Determination of the biaxial strain in the (001) plane that sets the band gap of LaYAl2O6 (I-42m)

Target: a band gap of 3.64 eV for LaYAl2O6 (I-42m), within 0.02 eV. Variable: biaxial strain in the (001) plane. Method: optB86b-vdW in VASP. The crystal structures were relaxed beforehand with PBE. The settings at which a run can be performed are -3, -2, -1 and 0 %, and no intermediate values are available.

Run 1 is made at 0 %. Result: 3.70 eV. The first run used the outermost setting and gave a value that is too high. Only settings on one side remain, so the next run uses −2 %. It gives 3.50 eV. By a linear estimate through the last two points, the target lies at about −0.6 %. The next run uses −1 % and yields 3.60 eV. No available setting meets the target. The neighbouring settings −1 % and 0 % give results on either side of 3.64 eV, both outside the tolerance. Closest is −1 %, with 3.60 eV. Linear interpolation between the two places the target at about −0.6 %.